**Electron affinity across films that contain aluminium: looking for a match**

I am searching 12 films that contain aluminium for an electron affinity of 2.34 eV, within 0.07 eV, calculating one candidate at a time with HSE06 in VASP 6.6.1. All geometries come from an earlier relaxation with PBEsol. Listing the band gap of each candidate, taken from calculations done before:

| candidate | crystal structure | film | band gap (eV) |
|---|---|---|---|
| AlBN2(11-20) | P3m1 | 4.3 Å | 3.12 |
| Al5Ga2In3N10(11-20) | – | 8 Å, Ga at the surface | 2.47 |
| AlN(110) | zinc blende | 4.6 Å | 2.80 |
| ScAlN2(010) | Pmmn | 10.9 Å | 2.29 |
| Al5SbAs4(11-20) | R3m | 8.2 Å | 1.53 |
| Al2TeC(11-20) | R3m | 9.1 Å | 1.11 |
| YAl2N3(110) | Cmc2_1 | 15.0 Å | 3.01 |
| AlGaInP3(11-20) | P3m1 | 9.9 Å | 1.69 |
| AlP(110) | zinc blende | 3.9 Å | 3.04 |
| AlGa2As3(11-20) | P3m1 | 10.1 Å | 1.36 |
| AlGaInAs3(11-20) | P3m1 | 6.2 Å | 0.90 |
| AlCuTe2(110) | I-42d | 4.2 Å | 2.51 |

Previous results for films that contain aluminium link a larger band gap with a smaller electron affinity in most cases, and I choose the next candidate with that in mind. Starting with Al2TeC(11-20), I get an electron affinity of 3.73 eV. Too high. I moved to ScAlN2(010), whose band gap is larger (2.29 eV), and got 2.34 eV. Good enough: this crystal meets the target, and it took two runs.